At which share of Cr replaced by W does the bulk modulus of Cr (bcc) come to 281.4 GPa, to within 2.0 GPa? This question is addressed through PBEsol calculations carried out in Quantum ESPRESSO. The runs are restricted to 0, 25, 50, 75 and 100 %, and no other settings are available.

The initial run was made at 25 % and produced 287.8 GPa. This value is too high, and a single run does not show in which direction to proceed. A second run was therefore made at 75 %, giving 310.1 GPa. A linear estimate from the last two results places the target at about 11 %. The run was made at 0 %, the closest setting available, and yielded 282.6 GPa. The result is within the tolerance, so no further runs are required.